# Which of the crystals of four elements has the wanted shear modulus

Among 11 crystals of four elements, we look for one whose shear modulus is 40.5 GPa, to within 2.0 GPa. Each candidate is calculated separately with MACE-MPA-0, using MACE.

For reference, we list the volume per atom of each candidate. These values come from earlier calculations.

| candidate | volume per atom (Å³) |
|---|---|
| ScCuSeO (Pmm2) | 16.2 |
| CoNiIr2Ru4 (P4/mmm) | 13.4 |
| HfIn2GeO7 (Cm) | 14.6 |
| ZnPb2Se2S (Cm) | 29.1 |
| CrAgWS4 (P2/m) | 21.5 |
| TiCoPt2Si4 (Pm) | 14.5 |
| KLaCrO4 (I4mm) | 13.5 |
| AlGa7As5N3 (Cm) | 18.7 |
| Al2GaSbN4 (Pm) | 13.0 |
| Cd5TeSeS3 (Imm2) | 28.9 |
| PbSbAsO6 (P312) | 14.3 |

Earlier results for crystals of four elements show that those with a larger volume per atom mostly have a lower shear modulus. We use this to guide the choice of candidates. We start the search with CrAgWS4 and obtain 13.6 GPa. This is too low, so we turn to a crystal with a smaller volume per atom: AlGa7As5N3, whose volume per atom is 18.7 Å³. It gives 32.2 GPa. From a linear estimate based on the last two runs, the target should lie at a volume per atom near 17.5 Å³. The closest candidate left is ScCuSeO, with 16.2 Å³. Its result is 42.0 GPa. This is close enough to the target, so we have found the crystal in question.